The question here is the strain along [110] under uniaxial stress at which FeSi (P2_13) attains a volume per atom of 10.736 Å³, within 0.010 Å³, and it is answered by calculations with PBEsol in GPAW. Runs could be performed at -1.5, 0, +1.5 and +3 % and at no other settings.

Starting at 0 %, the value obtained is 10.813 Å³. Here the value was too high, and stretching a crystal usually gives it more volume. The next setting chosen on that basis was −1.5 %, giving 10.729 Å³. Since this is within the tolerance of the target value, the search was complete after two runs. By interpolation, the value would be exactly 10.736 Å³ at about −1.37 %.